We search 10 crystals of two elements for a longitudinal speed of sound of 11.26 km/s, allowing 0.20 km/s. One candidate at a time is calculated with GFN1-xTB in tblite.

Known values of the mean atomic mass for the candidates are listed here.

| candidate | structure | mean atomic mass (u) |
|---|---|---|
| Si5Sn3 | P-4m2 | 62.1 |
| Si9Sn | R3m | 37.1 |
| Si2Sn | P3m1 | 58.3 |
| Si5Sn3 | Pm | 62.1 |
| SiGe7 | P-43m | 67.1 |
| SiGe | Pm | 50.4 |
| SiC | P-6m2 | 20.0 |
| TiC | rock salt | 29.9 |
| TiC | zinc blende | 29.9 |
| ZrSe2 | I4_1/amd | 83.1 |

Earlier results for crystals of two elements show that those with a higher mean atomic mass mostly have a lower longitudinal speed of sound. This guides the choice of the next candidate. Starting with Si2Sn, the longitudinal speed of sound comes out as 5.28 km/s. Too low, so we move to a lower mean atomic mass. For SiC, with 20.0 u, the result is 11.22 km/s. The match is within the tolerance, so the search over crystals is complete.